Which of 9 crystals that contain tantalum has a maximum zone-centre phonon frequency without LO shift of 696.1 cm⁻¹, within 20.0 cm⁻¹? We calculate the maximum zone-centre phonon frequency without LO shift for one candidate at a time. Each run uses r2SCAN in the unnamed plane-wave code.

We start from known values. The table shows the mean nearest-neighbour distance of each candidate, taken from earlier calculations.

| candidate | structure | mean nearest-neighbour distance (Å) |
|---|---|---|
| ScTaO4 | P-4m2 | 2.0100 |
| TaAgO3 | cubic perovskite | 2.1428 |
| TaWC | P3m1 | 2.1439 |
| Ca2TaAlO6 | Fm-3m | 2.0501 |
| ZrTaAl2 | P4/mmm | 2.8846 |
| TaAl2Rh | P4/mmm | 2.7594 |
| TiTaCN | P4/mmm | 2.1785 |
| TiTaC2 | Pmmn | 2.1850 |
| TaAlPb2O6 | Fm-3m | 2.1053 |

We know something about crystals that contain tantalum from earlier results. When their mean nearest-neighbour distance rises, their maximum zone-centre phonon frequency without LO shift mostly falls. So a candidate with a larger mean nearest-neighbour distance likely has a lower maximum zone-centre phonon frequency without LO shift.

ZrTaAl2 is calculated first. Its maximum zone-centre phonon frequency without LO shift is 315.2 cm⁻¹.

The result is below the target. The next candidate should have a smaller mean nearest-neighbour distance. We take TiTaC2, whose mean nearest-neighbour distance is 2.1850 Å. It gives 672.0 cm⁻¹.

Draw a straight line through the last two points. It meets the target at a mean nearest-neighbour distance of about 2.1377 Å. We take TaAgO3, with 2.1428 Å, which gives 553.9 cm⁻¹.

With TaAgO3, the result moved in the wrong direction. The rule of thumb failed here. Other factors besides the mean nearest-neighbour distance must matter. The search goes on. We are below the target. Next is ScTaO4, with a smaller mean nearest-neighbour distance of 2.0100 Å. Its result is 689.8 cm⁻¹.

This is the crystal we were looking for. The search stops here.